The aim is to identify which of 13 single layers has an electron affinity of 3.8 eV, within 0.1 eV. The electron affinity is calculated for one candidate at a time, using PBE in GPAW 26.7.0 with local orbitals. The geometries were taken from an earlier relaxation carried out with PBEsol.

Earlier calculations provide the band gap for every candidate, as summarised in the following table.

```
candidate    band gap (eV)
ZrHfS4               0.990
NbHgSeS2             1.345
HgSbSeS2             1.042
HgBiSeS2             0.789
ZrHf2Se2S4           0.674
ZrHf2Se4S2           0.454
GeSiO3               4.480
TiGeO3               1.695
Bi2Te2Se             0.961
BiSb3Te2Se4          0.888
ZrHf2SeS5            0.818
Sc2Te2Se             0.146
Hf2Se3S              0.442
```

For single layers, previous results indicate that the electron affinity is mostly smaller where the band gap is larger. The next candidate is chosen on this basis.

The search begins with NbHgSeS2. Its electron affinity is calculated to be 4.5 eV.

This is too high, so a crystal with a larger band gap is chosen next: TiGeO3, with a band gap of 1.695 eV. It gives 3.9 eV.

With this result the search is complete after two runs. The crystal matches 3.8 eV within the tolerance.